**Finding the share of Mn replaced by Ti that gives Ca2Mn3O8 (C2/m) a prescribed volume per atom**

For Ca2Mn3O8 (C2/m), the volume per atom depends on the share of Mn replaced by Ti. The aim is to find the setting that gives 11.796 Å³ within a tolerance of 0.030 Å³, and PET-OMat-S+D3(BJ) calculations in UPET are used for this. Only a limited set of settings is available for the calculations, namely 0, 33.3, 66.7 and 100 %.

A starting value of 12.114 Å³ is obtained at 66.7 %. A value above the target is obtained, and a second point is needed to see the trend. At 33.3 %, the result is 11.994 Å³. A further step in the same direction is needed. At 0 %, the calculation gives 11.787 Å³. The result agrees with the target within the tolerance, so the search is stopped after three runs.